# Selection of a crystal from films that contain nitrogen by its band gap

A band gap of 0.803 eV, with a tolerance of 0.070 eV, is to be found among 9 films that contain nitrogen. Each candidate is calculated separately with PBEsol in Quantum ESPRESSO. From earlier calculations, mean nearest-neighbour distance is available for every candidate and is given in the table below.

```
candidate,crystal structure,film,mean nearest-neighbour distance (Å)
MoN(11-20),WC type,8.5 Å,2.1045
AlBPN(11-20),P3m1,7.9 Å,1.7061
Ti2NbCN2(010),Imm2,6.4 Å,2.0677
Li4NF(001),I4_1/a,4.9 Å,1.8837
BN(11-20),wurtzite,3.8 Å,1.4583
Zr6BCN2(0001),–,"10 Å, B at the surface",2.2264
YSc2N3(010),Immm,4.6 Å,2.1507
ScInN2(10-10),R-3m,3.7 Å,2.1246
HfTi2CN2(010),Imm2,6.5 Å,2.0997
```

Previous results on films that contain nitrogen were used as a guide. For these, a larger mean nearest-neighbour distance has mostly been accompanied by a smaller band gap. MoN(11-20) was calculated first and gives 0.000 eV. This is too low, so a crystal with a smaller mean nearest-neighbour distance is taken next: Li4NF(001), with a mean nearest-neighbour distance of 1.8837 Å. It gives 0.831 eV. This crystal meets the tolerance and is the one that was looked for.